Among 9 crystals that contain palladium, we seek one with a Fermi velocity of 2.322 ×10⁵ m/s (within 0.200 ×10⁵ m/s). Candidates are calculated singly, with PBEsol in VASP 6.6.1, until one meets this.

Each candidate's volume per atom, known from earlier work of this kind, is given in the table that follows.

```
candidate  structure  volume per atom (Å³)
AuPd       NiAs type                18.582
NiPd            C2/m                12.600
Fe2Pd          P-3m1                12.723
LiPd            R-3m                13.495
NiPdSn2        P-3m1                18.224
TiHgPd2      Heusler                16.024
CrNiPdPt        P2/m                13.356
MnGaPd2      Heusler                14.172
FePd3           Cmmm                13.986
```

Within crystals that contain palladium, earlier calculations suggest that a larger volume per atom usually comes with a higher Fermi velocity. That tendency guides which candidate is tried next.

The first candidate is NiPdSn2, whose Fermi velocity comes out as 7.510 ×10⁵ m/s. As the result lies above the target, the next choice is NiPd, with a smaller volume per atom of 12.600 Å³. It gives 2.370 ×10⁵ m/s. This crystal is therefore the one we were looking for, and no further candidates need checking.